The question is which of 12 crystals of space group P-1 has a Young's modulus of 39.38 GPa, within 8.00 GPa. The Young's modulus is calculated for one candidate at a time with PET-MAD-S 1.6 in UPET 0.3.1.

Earlier calculations provide the formation energy for all candidates. The table gives them.

| candidate | formation energy (eV/atom) |
|---|---|
| KTlAs2F12 | −2.509 |
| AlCuPt2F12 | −2.093 |
| RbKAs2F12 | −2.667 |
| AlAuPt2F12 | −1.950 |
| HfNF | −2.744 |
| Ca4Zr3HfTe12 | −1.305 |
| Zr3HfSi8 | −0.636 |
| AlAgPt2F12 | −2.060 |
| ScInN2 | −1.063 |
| YW6P4Cl4 | −0.455 |
| Ca4ZrHf3Te12 | −1.281 |
| HfPt8Mo | −0.553 |

The choice of candidate follows a rule for crystals of space group P-1. In earlier results, a higher formation energy mostly came with a higher Young's modulus. Candidate one is Ca4ZrHf3Te12. The calculated value is 59.63 GPa. This is above the target. The next candidate should have a lower formation energy. The choice is Ca4Zr3HfTe12 (−1.305 eV/atom), which gives 56.25 GPa. The value is too high. The search moves to a lower formation energy. For AlAuPt2F12, with −1.950 eV/atom, the result is 39.36 GPa. This result meets the target of 39.38 GPa. The search ends with this crystal.